The search concerns HgSe (zinc blende) and asks which pressure brings its change in volume per atom to −10.8 %, within 0.4 %. The answer is obtained from PBEsol calculations in VASP 6.6.1. Calculations are available only at 2, 4, 6 and 8 GPa.

A first calculation at 2 GPa yields −3.5 %. A value that is too high at the very edge of the range leaves only one direction open. Accordingly, 4 GPa is tried next, with a result of −6.3 %. On a linear estimate from the last two points, the target would be met at about 7.2 GPa. A run at 8 GPa, the nearest setting available, gives −10.9 %. The value is thus close enough to the target of −10.8 %, and the search concludes.